**Minimum direct gap of Ti3GeO8 (Cm) as a function of biaxial strain in the (100) plane**

We look for the biaxial strain in the (100) plane at which Ti3GeO8 (Cm) has a minimum direct gap of 2.713 eV. A deviation of up to 0.007 eV is accepted. Each run is a TPSS calculation with VASP. Structure relaxation was done separately, with PBEsol. The list of possible settings is fixed: -3, -1.5, 0, +1.5 and +3 %. Runs at other settings are not possible.

We start at 0 %. The result is 2.731 eV. We are above the target. With one point the direction is unclear, so the next run is at -1.5 %. It yields 2.790 eV. The direction was wrong. The next run is at +1.5 %, on the other side, and it gives 2.694 eV. None of the available settings hits the target of 2.713 eV. It sits between the results for the adjacent settings 0 % and +1.5 %. Both are outside the tolerance. Of the two, 0 % is closer, with 2.731 eV. Linear interpolation reaches the target at about +0.7 %.

The runs above are summed up in the next table. Rows follow the order of the runs.

| strain (%) | minimum direct gap (eV) |
|---|---|
| 0 | 2.731 |
| -1.5 | 2.790 |
| 1.5 | 2.694 |